## Finding the biaxial strain in the (001) plane that gives Al3SbAs2 (Cm) a chosen mean nearest-neighbour distance

The task is to find the biaxial strain in the (001) plane at which Al3SbAs2 (Cm) has a mean nearest-neighbour distance of 2.5143 Å, to within 0.0010 Å. The calculations use PET-MAD-S 1.6 in UPET 0.3.1. Only the following settings are available for runs: 0, +1, +2 and +3 %.

We begin at 0 % and obtain 2.4994 Å. Our current result is too low. We know that stretching a crystal usually moves its atoms apart, and this tells us to move to +1 %. There the value is 2.5077 Å. Drawing a straight line through the last two results, we expect the target near +1.8 %. We run at +2 %, the closest setting available, and obtain 2.5149 Å. Since this is within the tolerance, the search is finished after three runs.